Identifying crystals that contain bismuth with a target band gap

Using VASP 6.6.1 at the mBJ level, we calculate the band gap of 10 crystals that contain bismuth one at a time until a value of 2.43 eV, within 0.10 eV, is found. The crystal structures had previously been relaxed with r2SCAN.

The mean atomic mass, already known for every candidate, is listed below.

```
candidate,mean atomic mass (u)
Na2BiSbO6 (R3),47
LaBiO4 (C2/c),69
NbSn2BiO6 (Amm2),64
NbBiTe4 (Imma),135
LaAl2BiO6 (P-3m1),50
GaBiO3 (I4/mcm),65
AgHgBiS3 (Cc),102
TaPb2BiO6 (Pmm2),90
GeBi2Te2S2 (Imm2),116
Na2Bi2S3O (Imm2),72
```

In the case of crystals that contain bismuth, earlier work shows that a higher mean atomic mass is largely associated with a smaller band gap, and the search is steered accordingly. We begin with GeBi2Te2S2, for which the band gap is 0.00 eV. The result is below the target, so GaBiO3, with a lower mean atomic mass of 65 u, is calculated next and gives 2.44 eV. As this matches the target within the tolerance, the crystal sought has been found and the search terminates.